# Finding the strain along [100] under uniaxial stress that gives Sr2TiMoO6 (I4/m) a chosen volume per atom

At what strain along [100] under uniaxial stress does the volume per atom of Sr2TiMoO6 (I4/m) come to 12.778 Å³, within 0.010 Å³? To answer this, we carried out CHGNet 0.3.0 calculations with the chgnet package. Only the settings -4.5, -3, -1.5 and 0 % are accessible in these calculations.

At 0 %, the first calculation yields 12.838 Å³. At this point the value is too high. It is known that stretching a crystal usually gives it more volume. Following this, we chose -3 %, which gives 12.714 Å³. Fitting a straight line to the last two points gives an estimate of about -1.5 %. The next run is at the nearest available setting, -1.5 %, and gives 12.774 Å³. With this, the target of 12.778 Å³ is met within the tolerance, and the search is finished after three runs.